We sought which of 11 crystals of space group Cmmm has a maximum zone-centre phonon frequency without LO shift of 203 cm⁻¹, within 6 cm⁻¹, calculating the maximum zone-centre phonon frequency without LO shift one candidate at a time with PET-OMat-S in UPET 0.3.1.

Each candidate's mean atomic mass, known in advance, is listed below.

| candidate | mean atomic mass (u) |
|---|---|
| FeCoNi2 | 58 |
| Fe7Pd | 62 |
| MnCr2Ni2Pt3 | 108 |
| MnPd7 | 100 |
| FeCoPd2 | 82 |
| Y2MgCdNi | 75 |
| CrCu5 | 62 |
| FeCoPt2 | 126 |
| Al2GaCo2Pt | 73 |
| Ag3Ru | 106 |
| NbSbO4 | 46 |

In earlier results for crystals of space group Cmmm, crystals with a higher mean atomic mass mostly had a lower maximum zone-centre phonon frequency without LO shift, which guides the selection here.

1. Calculated first, Ag3Ru has a maximum zone-centre phonon frequency without LO shift of 183 cm⁻¹.
2. The value lies below the target, and the next candidate, FeCoPd2, has a lower mean atomic mass of 82 u. It yields 253 cm⁻¹.
3. A linear estimate from the last two results places the target near a mean atomic mass of 99 u. The closest remaining candidate is MnPd7, with 100 u. It gives 206 cm⁻¹.

As this value agrees with 203 cm⁻¹ within the tolerance, this is the crystal sought, and the search ends here.